# Which of the films that contain aluminium meets a target ionisation energy

The aim is to find, among 9 films that contain aluminium, one with an ionisation energy of 5.34 eV, give or take 0.02 eV. Candidates are calculated one by one with PBEsol in VASP. Here is the band gap for each candidate, taken from earlier calculations.

```
candidate           crystal structure    film  band gap (eV)
AlIn4Sb2P3(010)                    Cm   6.4 Å           0.46
AlBiO3(11-20)                     R-3  10.1 Å           2.55
InAlN2(100)                    Pna2_1   8.6 Å           1.05
Al2In3As2P3(11-20)                R3m   6.1 Å           0.54
GaAl3N4(100)                   Pmn2_1   4.7 Å           1.83
Al4InP5(11-20)                    R3m   3.9 Å           2.10
AlGaSe3(010)                       Cm   7.6 Å           0.96
Al5As3P2(100)                   I-4m2   4.0 Å           1.90
ZnAlPS(11-20)                     R3m   5.7 Å           1.15
```

Earlier results for films that contain aluminium show that those with a larger band gap mostly have a higher ionisation energy, which helps guide the choice.

First up is GaAl3N4(100), which gives 5.48 eV. Too high, so the next pick has a smaller band gap. That is InAlN2(100), at 1.05 eV, and it comes out at 5.38 eV. Joining the last two results with a straight line suggests a band gap near 0.74 eV. Among those left, Al2In3As2P3(11-20) is nearest with 0.54 eV. It comes out at 5.34 eV. This crystal meets the target, so the search is done.